We look for a crystal among 14 lead-doped crystals with a change in volume per atom of 1.989 %. A deviation of up to 0.100 % is accepted. Each candidate is calculated separately with UPET at the PET-OMAD-S level. The distance to the site's neighbours of every candidate is already known from earlier calculations. Here they are.

```
candidate  crystal structure                                                              defect  mean distance to neighbours (Å)
Al3InAs3P                 Pm                                          Pb-doped, cell of 32 atoms                             2.69
Ga2CdO4               spinel                                          Pb-doped, cell of 28 atoms                             2.26
AlPt                   P2_13                                          Pb-doped, cell of 32 atoms                             2.75
LaZnAgAs2               P3m1                                          Pb-doped, cell of 30 atoms                             2.85
GaInAs2                  R3m                                          Pb-doped, cell of 28 atoms                             2.77
Ag3Bi             Cu3Au type                                          Pb-doped, cell of 32 atoms                             3.02
Al4AsP3                 Amm2                                          Pb-doped, cell of 32 atoms                             2.63
Al2SbAs                P-4m2                                          Pb-doped, cell of 32 atoms                             2.81
AlGa4AsP4                R3m                                          Pb-doped, cell of 30 atoms                             2.61
Al                  P6_3/mmc  Pb-doped, +2% biaxial strain in the (0001) plane, cell of 36 atoms                             2.99
BaSnO3      cubic perovskite                                          Pb-doped, cell of 35 atoms                             2.93
InSb             zinc blende                                          Pb-doped, cell of 32 atoms                             2.91
Hf2SiAs3               P-4m2                                          Pb-doped, cell of 24 atoms                             2.79
AlIn2As3                Imm2                                          Pb-doped, cell of 30 atoms                             2.74
```

The choice is guided by earlier results for lead-doped crystals. They show that a larger distance to the site's neighbours mostly comes with a smaller change in volume per atom.

1. For Pb-doped AlGa4AsP4, the first candidate, we get 2.486 %.
2. This is too high. So we pick a crystal with a larger distance to the site's neighbours: Pb-doped Al3InAs3P, at 2.69 Å. It gives 2.010 %.

We have our crystal. Pb-doped Al3InAs3P yields 2.010 %, within range of 1.989 %, after two runs.